A screen of crystals that contain chlorine by band gap

Among 10 crystals that contain chlorine, the question is which has a band gap of 2.2 eV, within 0.2 eV. To answer it, candidates are calculated in turn with LDA in the unnamed code. The following table gives the known mean atomic mass of every candidate.

| candidate | structure | mean atomic mass (u) |
|---|---|---|
| Cs2InAgCl6 | Fm-3m | 70 |
| LiCl | CsCl type | 21 |
| ZrCl2 | R3m | 54 |
| PdCl2 | Pnnm | 59 |
| SnClF | Pnma | 58 |
| KCl | rock salt | 37 |
| HCl | I4/mmm | 18 |
| CsPb2Cl5 | I4/mcm | 91 |
| NaCl | zinc blende | 29 |
| PdCl2 | P2_1/c | 59 |

Within crystals that contain chlorine, the band gap has mostly been smaller where the mean atomic mass is higher, according to earlier results. This rule, limited to crystals that contain chlorine, steers the choice of candidates. First calculated is PdCl2 (P2_1/c), and the result is 0.4 eV. That is too low, so the next candidate has a lower mean atomic mass: KCl, with 37 u. It gives 5.1 eV. A straight line through the last two results puts the target at a mean atomic mass of about 51 u. Of the candidates left, ZrCl2 comes nearest (54 u), and it gives 0.8 eV. After three runs, the search ends without a match. The results so far and the rule that guided the search place the wanted crystal at a mean atomic mass between 37 u and 54 u, yet none of the untried candidates falls in that range. The closest result was that of ZrCl2, at 0.8 eV.